Goal: a mean nearest-neighbour distance of 2.5841 Å for TiSn2Se3S3 (P3m1), within 0.0010 Å, by adjusting the biaxial strain in the (0001) plane. Calculations: PBE+D3(BJ), GPAW. I have 0, +0.8, +1.6 and +2.4 % to choose from when setting up runs, and nothing in between.

First run: 0 %, result 2.5766 Å. The result so far is too low. Since stretching a crystal usually moves its atoms apart, I moved to +1.6 %, which gives 2.5918 Å. A straight line through the last two runs reaches the target at about +0.79 %. The nearest setting available is +0.8 %, which gives 2.5841 Å. This meets the target of 2.5841 Å within the tolerance, and I stopped after three runs.